At which biaxial strain in the (110) plane does NaI (rock salt) reach a band gap of 5.55 eV, within 0.01 eV? This is determined by calculations with G0W0@LDA in ABINIT. Crystal structures were relaxed with PBEsol before these calculations. No runs are provided outside the set 0, +0.8, +1.6 and +2.4 %.

At +0.8 %, the first calculation yields 5.61 eV.

Since the result exceeds the target and one run cannot show the trend, +2.4 % is tried next. Result: 5.49 eV.

From the last two points, a straight line predicts the target at about +1.60 %. Running at +1.6 %, the nearest available value, gives 5.55 eV.

This is within the tolerance, and the search ends.